# Choosing among crystals of space group R-3m to match a set maximum zone-centre phonon frequency without LO shift

The aim is to find a crystal among 14 crystals of space group R-3m whose maximum zone-centre phonon frequency without LO shift is 277.5 cm⁻¹, accurate to 20.0 cm⁻¹. Candidates are run one at a time with PET-MAD-S 1.6 in UPET.

The table below gives the mean atomic mass of each candidate, which is already known.

```
candidate   mean atomic mass (u)
TiZn2AuPd4                   100
NaLuS2                        66
GaBiN2                        77
In4AuIr                      141
TiCu                          56
Sc2Nb2CN3                     41
Y4GaN5                        50
MgSn2Bi2                     136
Cu2AgSn                       88
ZnCu6                         64
SrHg2As2                     128
Li4AgBr5                      54
Al7Pb                         50
KSn2As2                       85
```

The choice is guided by earlier results for crystals of space group R-3m, in which candidates with a higher mean atomic mass mostly have a lower maximum zone-centre phonon frequency without LO shift.

1. We start with Y4GaN5, which gives 583.5 cm⁻¹.
2. Too high, then, so we look for a higher mean atomic mass and pick TiZn2AuPd4 (100 u). The result is 221.0 cm⁻¹.
3. From a straight line through the last two results, the mean atomic mass we want is about 92 u. The nearest remaining candidate is Cu2AgSn (88 u), giving 169.5 cm⁻¹.
4. The result for Cu2AgSn has moved away from the target, against the rule of thumb, so the mean atomic mass is clearly not all that counts. The search continues. Since the value is too low, a crystal with a lower mean atomic mass comes next. That is ZnCu6, at 64 u, and it yields 248.0 cm⁻¹.
5. The value falls short of the target, which points to a lower mean atomic mass. The next candidate is TiCu, with 56 u, giving 264.3 cm⁻¹.

This crystal is the one sought, which ends the search after five runs.